Here the pressure is varied until the lattice parameter c of LiAu2Sb2 (I4/mmm) comes to 11.905 Å, allowing 0.004 Å either way. Each run is an r2SCAN calculation in the unnamed plane-wave code. The set of settings is fixed at 0, 0.5, 1 and 1.5 GPa, and runs outside that set are not possible.

The first calculation is at 0 GPa and yields 11.831 Å. At an end of the range, the first value was too low. There is nothing further out to try, so the search steps inward to 1 GPa, where the value is 11.874 Å.

The linear estimate from the last two runs is about 1.72 GPa. The nearest setting I can use is 1.5 GPa, and it gives 11.907 Å. That counts as a match for the target, and the search is finished after three runs.